The task is to find the share of Zn replaced by Cd at which Zn3WN4 (Pmn2_1) has a lattice parameter b of 6.054 Å, within 0.020 Å. I use PET-OMat-S in UPET 0.3.1 for the calculations. Runs are available at 0, 16.7, 66.7, 83.3 and 100 % and at no other setting.

The first calculation is at 0 %. It gives 5.702 Å. Because the first setting was already the last one available in its direction, a value that is too low leaves me with one side to search. I pick 66.7 % and obtain 5.937 Å. Drawing a straight line through the last two results, I expect the target near 100 %. I run the closest available setting, 100 %, and get 6.152 Å. According to a linear estimate from the last two runs, about 85 % should hit the target. The nearest available choice is 83.3 %. It yields 6.043 Å. This is within the tolerance of the target, so I stop here after four runs.

I summarize the runs described so far in this table, keeping the order in which they were done.

<table>
<tr><th>share replaced (%)</th><th>b (Å)</th></tr>
<tr><td>0</td><td>5.702</td></tr>
<tr><td>66.7</td><td>5.937</td></tr>
<tr><td>100</td><td>6.152</td></tr>
<tr><td>83.3</td><td>6.043</td></tr>
</table>